We look for a crystal among 11 crystals that contain aluminium whose maximum lasting d-shell moment is 0.30 μB, to within 0.01 μB. Each candidate is calculated separately with PBEsol+DMFT, using w2dynamics 1.1.5 on the bands of Quantum ESPRESSO 7.5. We took the crystal structures from an earlier relaxation with r2SCAN. The calculations assume a paramagnet at 600 K. We begin from values obtained in earlier calculations. The maximum instantaneous d-shell moment of each candidate is shown below.

| candidate | structure | max. instantaneous moment of a d shell (μB) |
|---|---|---|
| Al5Ni | I4/mcm | 0.97 |
| Al7Ni5Pt2 | P2/m | 0.93 |
| AlFe6SnC2 | Fm-3m | 1.92 |
| Cr4AlGa | P4/nmm | 1.97 |
| NbAl5Ni2 | I4/mmm | 1.69 |
| AlNi4 | I4/m | 1.00 |
| Ti4AlSiN2 | P-6m2 | 1.56 |
| Al2Ru3Mo3 | R32 | 1.76 |
| Al2Ru | Cmcm | 1.39 |
| Al2RhIr | Heusler | 1.13 |
| ZrAlNi2 | P6_3/mmc | 1.01 |

Earlier results for crystals that contain aluminium show that those with a larger maximum instantaneous d-shell moment mostly have a larger maximum lasting d-shell moment. This guides the choice of the next candidate.

1. We begin with Al2RhIr. Result: 0.04 μB.
2. Since we are below the target, we move to a larger maximum instantaneous d-shell moment. Ti4AlSiN2, at 1.56 μB, gives 0.08 μB.
3. We are below the target and go to a larger maximum instantaneous d-shell moment: the calculation for Cr4AlGa, with a maximum instantaneous d-shell moment of 1.97 μB, yields 0.30 μB.

This crystal is therefore the one we were looking for, and the search ends after three runs.